From a set of 13 films with (0001) faces, a crystal with a maximum atomic spin moment of 0.7 μB (tolerance 0.1 μB) is sought. The calculations are carried out with PBEsol in FLEUR, for one candidate at a time. The structural parameters on which these values rest were obtained in an earlier relaxation with PBE.

The following table lists the density of states near the Fermi level of the candidates, taken from previous calculations.

```
candidate     crystal structure                     film  DOS within 0.2 eV of the Fermi level (states/eV per atom)
FeCoPt(0001)                  –  12 Å, Pt at the surface                                                      0.762
PdPtRh(0001)                  –  14 Å, Pt at the surface                                                      2.028
FeCo2(0001)                   –  12 Å, Co at the surface                                                      1.271
Al2Co3(0001)                  –  10 Å, Al at the surface                                                      0.884
Fe4Co(0001)                R-3m                   12.3 Å                                                      0.908
Co3Ir2(0001)                  –  10 Å, Ir at the surface                                                      1.100
FeCoPd(0001)                  –  12 Å, Pd at the surface                                                      0.836
NiPtRh(0001)                  –  14 Å, Ni at the surface                                                      2.005
Co(0001)                      –  14 Å, Co at the surface                                                      0.900
Co5Ag2(0001)                  –  14 Å, Ag at the surface                                                      0.769
Co3Cu2(0001)                  –  10 Å, Cu at the surface                                                      0.853
Co3Mo(0001)            P6_3/mmc                    8.2 Å                                                      1.155
Ni(0001)                    hcp                    6.1 Å                                                      2.134
```

For films with (0001) faces, previous results show a tendency for the maximum atomic spin moment to be smaller where the density of states near the Fermi level is higher. This is used to guide the search.

The first candidate is Al2Co3(0001), whose maximum atomic spin moment comes out as 1.7 μB.

With the value too high, FeCo2(0001) is chosen next for its higher density of states near the Fermi level of 1.271 states/eV per atom. The calculation returns 2.5 μB.

The calculation for FeCo2(0001) does not follow the rule of thumb, as the result moves away from the target. Other factors besides the density of states near the Fermi level therefore play a part, and further candidates are examined. With the value too high, Ni(0001) is chosen next for its higher density of states near the Fermi level of 2.134 states/eV per atom. The calculation returns 0.7 μB.

With this result inside the tolerance, the crystal sought has been found after three runs.